At what biaxial strain in the (100) plane does BiVO4 (I4_1/amd) reach a density of 6.419 g/cm³, within 0.010 g/cm³? Calculations with PBEsol in VASP 6.6.1 can answer that, as follows. Only the following settings can be run: -1.6, -0.8, 0, +0.8 and +1.6 %.

A first run at 0 % comes out at 6.290 g/cm³.

So far the result is too low, and because stretching a crystal usually lowers its density, the search moves to -0.8 %. That run gives 6.358 g/cm³.

The linear estimate from the last two runs is about -1.52 %. The nearest setting I can use is -1.6 %, and it gives 6.426 g/cm³.

This result is close enough to 6.419 g/cm³, and the search ends after three runs.